To identify a crystal with a surface energy of 0.876 J/m² (tolerance 0.060 J/m²) among 13 films with (111) faces, CHGNet 0.3.0 calculations were run in the chgnet package for one candidate at a time. For each candidate, the mean nearest-neighbour distance was already available from earlier calculations and is listed here.

| candidate | crystal structure | film | mean nearest-neighbour distance (Å) |
|---|---|---|---|
| Fe(111) | bcc | 12.2 Å | 2.403 |
| FeNi3(111) | Cu3Au type | 6.0 Å | 2.478 |
| Au(111) | fcc | 7.2 Å | 2.883 |
| Mo(111) | bcc | 4.6 Å | 2.519 |
| Ni3Pd(111) | Cu3Au type | 6.3 Å | 2.518 |
| Fe3Ni(111) | Cu3Au type | 4.1 Å | 2.518 |
| Ni(111) | fcc | 12.0 Å | 2.466 |
| Tb3Al(111) | Cu3Au type | 5.5 Å | 3.167 |
| YSn3(111) | Cu3Au type | 5.4 Å | 3.187 |
| FePd3(111) | Cu3Au type | 8.8 Å | 2.612 |
| MgTe2(111) | Pa-3 | 4.1 Å | 2.754 |
| Ni3Sn(111) | Cu3Au type | 4.2 Å | 2.473 |
| Ti(111) | fcc | 19.0 Å | 2.831 |

For films with (111) faces, previous results indicated that a larger mean nearest-neighbour distance was mostly accompanied by a lower surface energy. This trend was used to choose the next candidate.

A first calculation for FeNi3(111) yielded a surface energy of 1.371 J/m². The value was above the target. A crystal with a larger mean nearest-neighbour distance, FePd3(111) at 2.612 Å, was calculated next and yielded 0.846 J/m². This value agreed with the target of 0.876 J/m² within the tolerance, and the crystal was taken as the one sought.